Calculations with PBEsol in the unnamed plane-wave code are used to search 10 crystals that contain indium for a transverse speed of sound of 2.5 km/s, within 0.1 km/s. One candidate is calculated at a time.

The table below lists the mean nearest-neighbour distance of each candidate, as known from earlier calculations.

| candidate | structure | mean nearest-neighbour distance (Å) |
|---|---|---|
| InAu2SnSb | P3m1 | 2.80 |
| Ba2VInO6 | P4/mmm | 2.12 |
| InCu4Au | F-43m | 2.59 |
| Al3InSbAs3 | Cm | 2.50 |
| In2Ir | P4/mmm | 2.78 |
| AlInAs2 | P-4m2 | 2.51 |
| Al5InP6 | P3m1 | 2.38 |
| AlGa2InSb4 | Amm2 | 2.67 |
| Ga2In5As7 | R3m | 2.56 |
| ScIn3C3 | P-6m2 | 2.15 |

Within crystals that contain indium, earlier results show a lower transverse speed of sound for most of those with a larger mean nearest-neighbour distance. This serves as a guide in choosing among the candidates.

The initial candidate is Al5InP6, which gives 3.8 km/s. To lower the result, the next crystal has a larger mean nearest-neighbour distance: InAu2SnSb, at 2.80 Å. Its calculation gives 0.8 km/s. From a straight line through the previous two results, the target should lie at a mean nearest-neighbour distance of about 2.56 Å. The nearest remaining crystal, Ga2In5As7 at 2.56 Å, gives 2.3 km/s. The linear estimate based on the last two results corresponds to a mean nearest-neighbour distance of approximately 2.53 Å. The next candidate is therefore AlInAs2, with 2.51 Å, which gives 2.6 km/s. The crystal sought has thus been found after four runs.